**Searching crystals that contain sulfur for a target minimum direct gap**

We search among 8 crystals that contain sulfur for one with a minimum direct gap of 1.744 eV within 0.030 eV, computing one candidate at a time with LDA+SOC in GPAW. The structures come from a prior relaxation with PBEsol. The mean atomic mass is already known for every candidate. The table lists it:

```
candidate  structure  mean atomic mass (u)
ZnS           P6_3mc                  48.7
TiSnS4           I-4                  49.1
SrS2          I4/mcm                  50.6
CdS           P6_3mc                  72.2
ZrTiS4           I-4                  44.6
Mg3Te2S         P3m1                  60.0
HfTiS4           I-4                  59.1
Zn3CdS4           Pm                  54.6
```

Among crystals that contain sulfur, a higher mean atomic mass has mostly gone together with a smaller minimum direct gap in earlier results, and the search makes use of this. The search opens with ZnS. Its minimum direct gap is 1.969 eV. To lower the result, we pick Zn3CdS4, whose mean atomic mass is higher at 54.6 u. The calculation gives 1.542 eV. The last two results define a line that meets the target at a mean atomic mass of roughly 51.8 u. We choose SrS2, with 50.6 u, and get 1.758 eV. The value meets the target of 1.744 eV within the tolerance, so this crystal is the one we want.